# Choice of biaxial strain in the (0001) plane for a target c-axis product of resistivity and mean free path of Ru (hcp)

Runs with r2SCAN in the unnamed plane-wave code determine at which biaxial strain in the (0001) plane the c-axis product of resistivity and mean free path of Ru (hcp) comes to 3.749 ×10⁻¹⁶ Ω m², within 0.009 ×10⁻¹⁶ Ω m². Results can be obtained for -3, -2, -1 and 0 %, but not for intermediate or other settings.

The run at 0 % comes first and gives 3.819 ×10⁻¹⁶ Ω m². With the value of the first run too high at the extreme setting, the search can proceed in one direction only. It continues with -2 %, giving 3.670 ×10⁻¹⁶ Ω m². By linear estimate from the last two runs, the target lies at about -0.9 %. The run at -1 %, the nearest setting available, gives 3.748 ×10⁻¹⁶ Ω m². This lies within the tolerance, and the search is complete.